Selecting among crystals of space group R3m by volume per atom

The aim is to identify one of 13 crystals of space group R3m with a volume per atom of 31.69 Å³, accurate to 0.80 Å³, and PET-OMat-S calculations in UPET are carried out candidate by candidate.

The table below gives the mean atomic mass of each candidate, which is known beforehand.

| candidate | mean atomic mass (u) |
|---|---|
| YZnFeO4 | 39 |
| Pt4Si3Ge | 117 |
| CuSbTe2 | 110 |
| Ni3Ag4Ir | 100 |
| BiTe3 | 148 |
| Si4Ge5Pb | 68 |
| Si6C | 26 |
| SiGeSn3 | 91 |
| Y3Sc2Al2N7 | 36 |
| Cd2AgAuBi2 | 158 |
| TiCoNi3Si10 | 38 |
| Al2In5As3P4 | 70 |
| Tl3AsSe3 | 132 |

Among crystals of space group R3m, earlier results indicate that a higher mean atomic mass mostly goes together with a larger volume per atom, which served as a guide in selecting the next candidate.

The first candidate is BiTe3, whose volume per atom comes out as 33.17 Å³.

The value lies above the target, which points to a candidate whose mean atomic mass is lower. For Tl3AsSe3, with 132 u, the result is 31.36 Å³.

Tl3AsSe3 meets the target with 31.36 Å³, after two runs.